## Picking out a crystal of wanted density from crystals that contain tantalum

Which of 9 crystals that contain tantalum has a density of 8.217 g/cm³, within 0.300 g/cm³? We calculate the density one candidate at a time with PBE in VASP. Known values of mean atomic mass for all candidates:

| candidate | structure | mean atomic mass (u) |
|---|---|---|
| TaCrAlC | P6_3mc | 68.0 |
| Na4Ta2NbBiO12 | I4/mmm | 47.4 |
| Ta6SnSb | Pm-3 | 165.8 |
| ScTaO4 | I4_1md | 48.3 |
| TaNbWC3 | Imm2 | 82.3 |
| ZrTaC2 | Pmmm | 74.0 |
| TaMn | Cmmm | 117.9 |
| YTaO4 | P2_1 | 55.6 |
| Ta4C3 | R3m | 108.5 |

For crystals that contain tantalum, earlier results mostly pair a higher mean atomic mass with a higher density. Candidates are picked with this in mind.

1. First up is Ta4C3: 14.494 g/cm³.
2. Above target, so we choose a lower mean atomic mass. ScTaO4 (48.3 u) gives 6.591 g/cm³.
3. The linear estimate from the last two results is a mean atomic mass of about 60.7 u. YTaO4, with 55.6 u, is nearest among those left and gives 7.596 g/cm³.
4. A straight line through the last two results puts the target at a mean atomic mass of about 60.1 u. Of the candidates left, TaCrAlC comes nearest with 68.0 u, and it gives 8.757 g/cm³.

After four runs, no untried candidate has a mean atomic mass between 55.6 u and 68.0 u, which is the range where the results and the search rule place the wanted crystal. Closest was TaCrAlC, with 8.757 g/cm³.